**The biaxial strain in the (010) plane at which Zr2SiGeO8 (Pmmm) attains a chosen effective electron mass**

Using VASP 6.6.1 with PBEsol, we looked for the biaxial strain in the (010) plane at which Zr2SiGeO8 (Pmmm) attains an effective electron mass of 0.506 mₑ, accepting results within 0.006 mₑ. Runs are available at -1.5, -1, -0.5 and 0 % and at no other settings.

Beginning at 0 %, we find 0.382 mₑ.

Because the first run was already at a limit of the range and came out too low, the remaining choices all fall on one side. -0.5 % was next in line and produced 0.418 mₑ.

From a straight line through the last pair of results, the target should be reached near -1.72 %. The nearest setting available to us is -1.5 %, and it yields 0.507 mₑ.

This is within the tolerance of the target value, so the search ends here after three runs.